Which of 13 films that contain tin has a surface energy of 0.649 J/m², within 0.040 J/m²? The surface energy is calculated for one candidate at a time, with PBEsol in SIESTA. Values of the mean nearest-neighbour distance from earlier calculations are given below for all candidates.

```json
[
  {"candidate": "LiAg2Sn(110)", "crystal structure": "Heusler", "film": "6.9 Å", "mean nearest-neighbour distance (Å)": 2.7620},
  {"candidate": "CuAuSn2(10-10)", "crystal structure": "P-3m1", "film": "11.0 Å", "mean nearest-neighbour distance (Å)": 2.6529},
  {"candidate": "CoPdSn2(10-10)", "crystal structure": "P-3m1", "film": "13.6 Å", "mean nearest-neighbour distance (Å)": 2.5737},
  {"candidate": "CoCuSn2(10-10)", "crystal structure": "P-3m1", "film": "10.3 Å", "mean nearest-neighbour distance (Å)": 2.5259},
  {"candidate": "WSn2(0001)", "crystal structure": "P6_222", "film": "12.5 Å", "mean nearest-neighbour distance (Å)": 2.7847},
  {"candidate": "PtSn4(110)", "crystal structure": "Ccce", "film": "8.4 Å", "mean nearest-neighbour distance (Å)": 2.7103},
  {"candidate": "PtSn(11-20)", "crystal structure": "NiAs type", "film": "4.1 Å", "mean nearest-neighbour distance (Å)": 2.7104},
  {"candidate": "Pt2SiSn(100)", "crystal structure": "Pmn2_1", "film": "7.2 Å", "mean nearest-neighbour distance (Å)": 2.4484},
  {"candidate": "AuSn2Pb2(100)", "crystal structure": "Aea2", "film": "13.9 Å", "mean nearest-neighbour distance (Å)": 2.8534},
  {"candidate": "Cu2AuSn(001)", "crystal structure": "Cmcm", "film": "8.8 Å", "mean nearest-neighbour distance (Å)": 2.6947},
  {"candidate": "SnO2(001)", "crystal structure": "rutile", "film": "8.0 Å", "mean nearest-neighbour distance (Å)": 2.0354},
  {"candidate": "Rb2SnCl6(111)", "crystal structure": "Fm-3m", "film": "5.8 Å", "mean nearest-neighbour distance (Å)": 2.6782},
  {"candidate": "In2Sn(010)", "crystal structure": "C2/m", "film": "5.0 Å", "mean nearest-neighbour distance (Å)": 3.1557}
]
```

Earlier results for films that contain tin show that those with a larger mean nearest-neighbour distance mostly have a lower surface energy. This was used to guide the choice of candidates.

In2Sn(010) is calculated first. A surface energy of 0.523 J/m² is obtained.

The last value lies below the target. Moving to a smaller mean nearest-neighbour distance, AuSn2Pb2(100) (2.8534 Å) is calculated, and 0.657 J/m² is obtained.

The target 0.649 J/m² is thereby met, so this crystal was taken as the one looked for.